Which of the crystals that contain calcium has the wanted bulk modulus

Which of 12 crystals that contain calcium has a bulk modulus of 70.7 GPa, within 7.0 GPa? The bulk modulus is calculated for one candidate at a time with r2SCAN in VASP. Below is the mean nearest-neighbour distance for every candidate. These values were calculated earlier.

```
candidate,mean nearest-neighbour distance (Å)
CaSnSe2 (P4/mmm),2.9921
SrCaO2 (R-3m),2.4728
CaIn (CsCl type),3.3290
CaGeO3 (cubic perovskite),2.0243
SrCa2AsBr3 (P4/mmm),3.0080
CaSi2 (P4_332),2.6053
CaMg3Se4 (Pm-3m),2.8041
CaCl2 (Pbcn),2.7347
CaTa2O6 (Fm-3m),2.0593
CaSe (rock salt),2.9716
BaCaNb2O6 (Fm-3m),2.1933
Ca6SiGeO2 (Fm-3m),2.5507
```

Among crystals that contain calcium, those with a larger mean nearest-neighbour distance mostly have a lower bulk modulus. The search uses this as a guide.

The first candidate is CaIn. Its bulk modulus comes out at 38.4 GPa.

The value falls short. Moving to a smaller mean nearest-neighbour distance, the next candidate is CaSnSe2 (2.9921 Å). It gives 53.0 GPa.

By a straight line through the last two results, the target lies at a mean nearest-neighbour distance of about 2.5837 Å. Among those not yet calculated, CaSi2 is closest, with 2.6053 Å. Its result is 69.5 GPa.

This crystal is the match. The search took three runs.